## Selection among crystals that contain selenium by band gap

Among 13 crystals that contain selenium, one with a band gap of 0.893 eV, within 0.080 eV, is sought. Calculations use PBE+D3(BJ) in GPAW, one candidate per run. Structures: relaxed in advance with PBE, not with the method used for these values. The table below gives the mean atomic mass of every candidate, which is known beforehand.

```
candidate,mean atomic mass (u)
Cd2Hg2SeS3 (Amm2),100.1
ZnCdSeS (I2_12_12_1),72.2
In2SeS (Pmn2_1),85.2
Au2GePbSe4 (I-4),123.7
BeSe (zinc blende),44.0
Cd4SeS3 (Cm),78.1
In2CdSe4 (Ama2),94.0
Zn7HgSe8 (Pm),80.6
Mg2Zn2TeSe3 (P3m1),68.0
SnSe2 (I-42d),92.2
Zn8SeS7 (Pm),51.7
Hg4Te3Se (P3m1),158.0
RbBiP2Se6 (P2_1),83.0
```

Earlier results for crystals that contain selenium show that a higher mean atomic mass mostly goes with a smaller band gap. This guides the choice among crystals that contain selenium.

First run: Zn8SeS7, giving 1.784 eV. The last value is too high. Moving to a higher mean atomic mass, the next candidate is Cd4SeS3, with 78.1 u. It gives 0.874 eV. This crystal meets the target of 0.893 eV within tolerance. The search ends after two runs.